We want to find the share of Sb replaced by As at which Al2Ga2InSb5 (Cm) has a Young's modulus of 68.5 GPa, give or take 1.0 GPa. To get there we run SevenNet-l3i5 calculations in SevenNet. Keep in mind that runs are possible only at 20, 60, 80 and 100 %, and at no other setting.

A first run at 100 % gives 74.6 GPa. Since the first run sat at one end of the range and its value was already too high, there is only one direction left to go. So we move to 60 %, which gives 60.6 GPa. Putting a straight line through the last two results puts the target at roughly 83 %. The closest setting is 80 %, and there we get 68.4 GPa. This result is close enough to the target of 68.5 GPa, which ends the search.

For reference, the table collects all of those runs in sequence.

```
share replaced (%)  Young's modulus (GPa)
100                                  74.6
60                                   60.6
80                                   68.4
```